The question is which of 13 crystals of space group P4/mmm has a phonon-limited resistivity at 300 K of 13.6 μΩ cm, within 0.4 μΩ cm. I calculate the phonon-limited resistivity at 300 K for one candidate at a time with PBEsol in the unnamed code.

For each candidate the Drude plasma energy is available from earlier calculations and is listed here.

| candidate | Drude plasma energy (eV) |
|---|---|
| TaMo | 6.876 |
| TiGaRu2 | 4.988 |
| TiTa3Ru2 | 3.724 |
| Al3Ag | 9.360 |
| TaAl2Ru3 | 4.902 |
| NbMo | 7.382 |
| NbMo3 | 7.748 |
| AlCo2W | 4.731 |
| NiAuSn4 | 6.621 |
| In4NiAu | 7.053 |
| Al2NiPt | 6.973 |
| PtWMo2 | 7.697 |
| TaW3 | 7.286 |

For crystals of space group P4/mmm, earlier results show the Drude plasma energy and the phonon-limited resistivity at 300 K mostly moving in opposite directions: a higher Drude plasma energy, a lower phonon-limited resistivity at 300 K. I choose the candidates with this in mind. I start with NbMo. Its phonon-limited resistivity at 300 K comes out as 6.0 μΩ cm. The last value is too low. I continue with NiAuSn4, whose Drude plasma energy of 6.621 eV is lower, and get 13.6 μΩ cm. That matches the target of 13.6 μΩ cm within the tolerance, and I stop after two runs.